In this part I wanted to find out at which biaxial strain in the (001) plane the volume per atom of Hf4CrN5 (I4/m) reaches 10.35 Å³, within 0.03 Å³. To answer this I ran calculations with PBEsol in VASP. Only -3, -2, -1 and 0 % could be used as settings in my runs.

I started at 0 % and got 10.88 Å³. Because stretching a crystal usually gives it more volume, and my value was too high, I tried -1 % next and obtained 10.70 Å³. The straight line through the two most recent points meets the target at about -2.9 %, so I chose -3 % as the nearest possible setting. This gave 10.35 Å³. The result is within the tolerance, which ended the search after three runs.